## Pressure needed for a chosen mean nearest-neighbour distance in ScInCdO4 (R3m)

At what pressure does the mean nearest-neighbour distance of ScInCdO4 (R3m) reach 2.0422 Å, within 0.0020 Å? Calculations with LDA in the unnamed plane-wave code were used to find out. Calculations are available only at the following settings: 0, 2.5, 5, 7.5 and 10 GPa.

The search begins at 7.5 GPa, which gives 2.0504 Å.

The value so far is too high. Since pressure usually brings the atoms closer together, the next setting to try is 10 GPa, which gives 2.0412 Å.

That is close enough to the target of 2.0422 Å, and the search ends.